## Screening crystals of space group Pmn2_1 that contain silicon for a target transverse speed of sound

I looked for a transverse speed of sound of 2.69 km/s, within 0.03 km/s, among 9 crystals of space group Pmn2_1 that contain silicon. Each candidate was calculated in turn, using MACE-MPA-0 in MACE.

The mean atomic mass is already known for every candidate. Here it is:

| candidate | mean atomic mass (u) |
|---|---|
| Pd2SiGe | 78 |
| HfCo2MoSi2 | 75 |
| Pt2SiGe | 123 |
| CoPdSi2 | 55 |
| TaIr2MoSi2 | 120 |
| ZrTaIr2Si2 | 119 |
| CoNiSiGe | 55 |
| PtIrSi2 | 111 |
| Ni2SiGe | 55 |

The choice follows a trend seen for crystals of space group Pmn2_1 that contain silicon: where the mean atomic mass is higher, the transverse speed of sound is mostly lower. I started with TaIr2MoSi2, which gave 2.57 km/s. The value was too low, so the next candidate needed a lower mean atomic mass. PtIrSi2 has 111 u. Its result was 2.68 km/s. This one fits, so I stopped here.